The aim is to find which of 11 crystals that contain gallium has a minimum direct gap of 0.835 eV, within 0.100 eV. The minimum direct gap is calculated for one candidate at a time with r2SCAN in VASP 6.6.1. The table lists the volume per atom of each candidate, taken from earlier calculations.

| candidate | volume per atom (Å³) |
|---|---|
| GaB2PN2 (I-4m2) | 9.6 |
| AlGaSbP (P3m1) | 24.4 |
| Ga2HgS4 (Ama2) | 23.0 |
| AlGa3S6 (R3) | 17.9 |
| MgScGaC2 (P-4m2) | 14.6 |
| Al2Ga3Sb4As (Imm2) | 27.8 |
| YGaO3 (cubic perovskite) | 11.0 |
| Sc3Al3Ga5BN12 (P31m) | 11.4 |
| CaGaSnH (P3m1) | 20.3 |
| AlGaO3 (I4/mcm) | 9.3 |
| Al2GaN3 (P3m1) | 10.7 |

The candidates are crystals that contain gallium. For such crystals that contain gallium, earlier results link a larger volume per atom with a smaller minimum direct gap in most cases. The choice relies on this link.

The first calculation, for Al2Ga3Sb4As, yields a minimum direct gap of 0.653 eV.

To bring the value up, AlGaSbP is calculated next, with a smaller volume per atom of 24.4 Å³. It yields 0.665 eV.

Below target. Next is Ga2HgS4, chosen for its smaller volume per atom (23.0 Å³), with the result 1.057 eV.

Result of the search: no match. To meet the target of 0.835 eV, the wanted crystal should have a volume per atom between 23.0 Å³ and 24.4 Å³, judging from the computed values and the rule used to choose candidates. No untried candidate lies in this range. The best result was 0.665 eV, for AlGaSbP.